**Finding the biaxial strain in the (0001) plane that gives HfCu2P2 (P-3m1) a target volume per atom**

At which biaxial strain in the (0001) plane does the volume per atom of HfCu2P2 (P-3m1) reach 15.00 Å³, within 0.01 Å³? We answer this with r2SCAN calculations in the unnamed plane-wave code. Only the settings -1.5, -1, -0.5 and 0 % can be used.

The first run, at 0 %, gives 15.19 Å³. So far the value is too high. We know that stretching a crystal usually gives it more volume. The search therefore moves to -1 % and obtains 15.00 Å³. This is within the tolerance, so the search ends.